This search targets a minimum direct gap of 1.14 eV (within 0.10 eV) among 10 crystals that contain gallium. I calculate candidates one by one with LDA in VASP 6.6.1.

Earlier calculations give the volume per atom for each candidate, as summarised below.

| candidate | structure | volume per atom (Å³) |
|---|---|---|
| Al4GaSb5 | Imm2 | 28.61 |
| Sc2GaN3 | Immm | 10.41 |
| Al5GaN6 | P4/mmm | 8.30 |
| Ga5As3P2 | I-4m2 | 21.07 |
| AlGa3Sb4 | R3m | 28.05 |
| GaAl3As4 | Cm | 22.39 |
| LuGaO3 | R3c | 10.85 |
| Al2GaInP4 | Pm | 21.09 |
| AlGa5AsP5 | Cm | 20.27 |
| Al2Ga4Sb3P3 | P-4m2 | 23.72 |

For crystals that contain gallium, earlier results indicate that the minimum direct gap is mostly smaller where the volume per atom is larger. This guides my choice. A first calculation for LuGaO3 yields 3.86 eV. Since the value is too high, the next candidate should have a larger volume per atom. I take Al4GaSb5 (28.61 Å³), which yields 1.09 eV. This crystal is the one sought, as its value is close enough to 1.14 eV to meet the tolerance.